The formation energy across crystals of four elements and the search for a target value

The task is to find, among 11 crystals of four elements, a crystal whose formation energy is -2.762 eV/atom, within 0.100 eV/atom. Each candidate is calculated in turn with PBE as implemented in CP2K. The following table gives the mean atomic mass, which is known for all candidates.

| candidate | structure | mean atomic mass (u) |
|---|---|---|
| BaPbAsI | Pmm2 | 137 |
| HfNbSi2O8 | I-4m2 | 38 |
| ZrTiPb2O6 | Amm2 | 65 |
| Zr2HfTiO8 | P-42m | 45 |
| TiCo3Rh3W | P-4m2 | 90 |
| Hg8Te3Se2S3 | Pm | 140 |
| PbSb2As2O9 | I4/mmm | 53 |
| Ti3Ta2Nb2N7 | R3m | 56 |
| Ni2PtRu3Si3 | Amm2 | 78 |
| Rb2LiBiCl6 | P4/mmm | 60 |
| TiVWGe6 | P2 | 80 |

In crystals of four elements, as earlier results show, those with a higher mean atomic mass mostly also have a higher formation energy. The search is directed accordingly.

We start with Hg8Te3Se2S3, which gives -0.155 eV/atom.

The result lies above the target. Moving to a lower mean atomic mass, we calculate Ti3Ta2Nb2N7 (mean atomic mass 56 u) and find -1.354 eV/atom.

With the result above the target, we continue with HfNbSi2O8, whose mean atomic mass is lower at 38 u. It gives -2.788 eV/atom.

With this result, the crystal sought has been found, after three runs in total.